At which share of Al replaced by In does the shear modulus of ScAl3O6 (R3) come to 117.92 GPa, within 3.00 GPa? I answered this with calculations using MACE-MPA-0+D3(BJ) in MACE. Only 0, 33.3, 66.7 and 100 % can be used as settings.

The first run, at 33.3 %, gives 94.08 GPa. This is below the target, and a single run does not show which way to go, so I made a second run at 0 %. It gives 116.75 GPa. This falls within the tolerance, which ends the search after two runs.